Finding the volume per atom that sets the pressure of La (Pm-3m)

We wish to know the volume per atom at which the pressure of La (Pm-3m) comes to 0.5 GPa, give or take 0.2 GPa. Calculations with r2SCAN, carried out in VASP, will settle the question. The calculations can be carried out only at the following settings: 31.585, 33.021, 34.455, 35.892, 36.513, 37.327, 38.762 and 40.199 Å³.

The opening run is made at 38.762 Å³, and it returns −1.8 GPa. It is known that a smaller volume means a higher pressure. With the present result too low, that points us towards 36.513 Å³, and the calculation there gives −0.6 GPa. A straight line through the last two runs reaches the target at about 34.45 Å³. The nearest available setting is 34.455 Å³, which gives 1.1 GPa. The runs at 34.455 Å³ and 36.513 Å³ bracket the target. A run at 35.892 Å³, inside that interval, yields 0.0 GPa. No available setting meets the tolerance. The target, 0.5 GPa, falls between the results at the neighbouring settings 34.455 Å³ and 35.892 Å³, and the nearer of them is 35.892 Å³, giving 0.0 GPa. Interpolating linearly between the two, we would reach the target at roughly 35.24 Å³.